At which biaxial strain in the (0001) plane does the volume per atom of Ti2SnC (P6_3/mmc) come to 15.343 Å³, within 0.030 Å³? Calculations with PET-MAD-S 1.6 in UPET answer this. The set of permitted settings is -0.8, 0, +0.8 and +1.6 %. Runs outside this set are not possible.

Starting at 0 %, the calculation gives 14.971 Å³.

Value so far: too low. Known behaviour: stretching a crystal usually gives it more volume. Next setting: +0.8 %, result 15.152 Å³.

By a linear estimate, the target lies at about +1.64 %. Running at the nearest available setting, +1.6 %, gives 15.334 Å³.

The target of 15.343 Å³ is met within tolerance, and the search stops here.

The runs are summarized below in the sequence in which they were carried out.

| strain (%) | volume per atom (Å³) |
|---|---|
| 0 | 14.971 |
| 0.8 | 15.152 |
| 1.6 | 15.334 |